This memo describes a search for the share of Si replaced by Zr at which SiS2 (CdI2 type) has a density of 2.72 g/cm³, with a tolerance of 0.05 g/cm³. The calculations use rVV10 in the unnamed code. Calculations are available only at the following settings: 0, 25, 50, 75 and 100 %.

The search begins at 100 %, which gives 3.73 g/cm³. With the first run at the limit of the range giving too high a value, the remaining settings all lie on one side of it. Of these, 75 % is taken next. The result is 3.51 g/cm³. As the last step was in the right direction but too small, the setting is advanced to 25 %. The result is 3.01 g/cm³. The previous step moved toward the target without reaching it. A run further on, at 0 %, yields 2.74 g/cm³. The result agrees with the target of 2.72 g/cm³ within the tolerance, so no further runs are needed.

The table below lists each run described above, in the order performed.

| share replaced (%) | density (g/cm³) |
|---|---|
| 100 | 3.73 |
| 75 | 3.51 |
| 25 | 3.01 |
| 0 | 2.74 |